Finding a target formation energy within crystals that contain gallium

The question is which of 10 crystals that contain gallium reaches a formation energy of -2.511 eV/atom, within 0.060 eV/atom. I compute the candidates one by one with BEEF-vdW in VASP 6.6.1. For all candidates, the mean atomic mass is known in advance:

| candidate | mean atomic mass (u) |
|---|---|
| AlGaIn2Te4 (I-42m) | 105 |
| Ga4FeIr3 (Im-3m) | 114 |
| AlGaIn2P4 (P-4m2) | 56 |
| Ga3InP4 (Pm-3m) | 56 |
| GaO (I4/mmm) | 43 |
| AlGaCo2 (P4/mmm) | 54 |
| YGaO3 (cubic perovskite) | 41 |
| AgGaS2 (I-42d) | 60 |
| Ga4NiIr3 (Im-3m) | 114 |
| GaIn3P4 (Pm-3m) | 67 |

Among crystals that contain gallium, those with a higher mean atomic mass have mostly shown a higher formation energy in earlier results. I relied on this when selecting candidates.

I start with Ga4NiIr3, whose formation energy comes out at -0.343 eV/atom. Since the value is above the target, I choose YGaO3, whose mean atomic mass is lower at 41 u. Its result is -2.479 eV/atom. This crystal meets the target of -2.511 eV/atom, which ends the search.